### Films with (100) faces that contain tellurium and their work functions: finding the one we needed

Among 11 films with (100) faces that contain tellurium, we looked for a crystal whose work function came to 4.1 eV, to within 0.1 eV, running r2SCAN in the unnamed plane-wave code for one candidate at a time. Earlier calculations had already given us the mean nearest-neighbour distance of all the candidates. They are listed here.

```
candidate      crystal structure    film  mean nearest-neighbour distance (Å)
Cu3SbTe4(100)              I-42m  12.1 Å                               2.5556
La4InTe3(100)             I4/mmm  16.0 Å                               3.2031
Sc5GeTe4(100)               I4/m  18.2 Å                               2.7587
Cu2SiTe3(100)               Imm2   8.4 Å                               2.5158
Cu2SnTe3(100)               Imm2   8.6 Å                               2.5689
In3SbTe2(100)               Immm   8.6 Å                               2.9194
ZrGeTe(100)               P4/nmm   5.8 Å                               2.8378
ThSbTe(100)               P4/nmm  10.9 Å                               3.1864
LaScTe(100)               P4/nmm   6.7 Å                               3.1192
La2SbTe3(100)             P4/nmm   6.6 Å                               3.1339
Ni3Te2(100)               P2_1/m  12.2 Å                               2.5003
```

Earlier results for films with (100) faces that contain tellurium showed that those with a larger mean nearest-neighbour distance mostly had a smaller work function. We used that to guide the choice.

First up was In3SbTe2(100). Its work function was 4.5 eV.

The value was too high. Next came La2SbTe3(100), a crystal with a larger mean nearest-neighbour distance (3.1339 Å), and it gave 4.2 eV.

So this crystal was the one, and the search ended.